The question was at which strain along [0001] under uniaxial stress the volume per atom of MgGeN2 (R-3m) reached 9.228 Å³, within 0.010 Å³. We answered it with PET-MAD-S 1.6 calculations in UPET. The available settings were -1.6, -0.8, 0, +0.8 and +1.6 %. No others could be used.

The first run was at 0 %. It gave 9.350 Å³.

We had a value that was too high. The physics was clear: stretching a crystal usually gives it more volume. So -0.8 % came next. Its result was 9.289 Å³.

From the last two runs, a straight line gave about -1.60 %. We took -1.6 %, the closest available. It gave 9.227 Å³.

This lay within the tolerance of the target, so we stopped.